The task is to find the biaxial strain in the (001) plane at which SrPtGe3 (I4mm) has a mean nearest-neighbour distance of 2.628 Å, to within 0.002 Å. The answer is sought through r2SCAN calculations in VASP. The settings open to calculation are restricted to -4.5, -3, -1.5 and 0 %.

A first run at 0 % gives 2.665 Å. Given that stretching a crystal usually moves its atoms apart, a value that is too high points towards -3 %. The run at that setting gives 2.636 Å.

Drawing a straight line through the two latest results gives roughly -3.8 %. The run is made at -4.5 %, the nearest available, and returns 2.627 Å. The result meets the target within the tolerance, and the search stops here, after three runs.